# Finding the share of Ba replaced by Sr at which Ba2CaMoO6 (Fm-3m) reaches a given density

Using GPAW and r2SCAN, we sought the share of Ba replaced by Sr at which the density of Ba2CaMoO6 (Fm-3m) comes to 5.27 g/cm³, with a tolerance of 0.04 g/cm³. No setting other than 0, 25, 50, 75 and 100 % can be run.

Starting at 0 %, we obtain 5.67 g/cm³. With the first run at an extreme setting and its value too high, the search can only continue to one side. 25 % gives 5.47 g/cm³. From a straight line through the last two runs, the estimate is 50 %. The run at 50 %, nearest to it, gives 5.25 g/cm³. That is within tolerance, so no further run is needed. The search took three runs.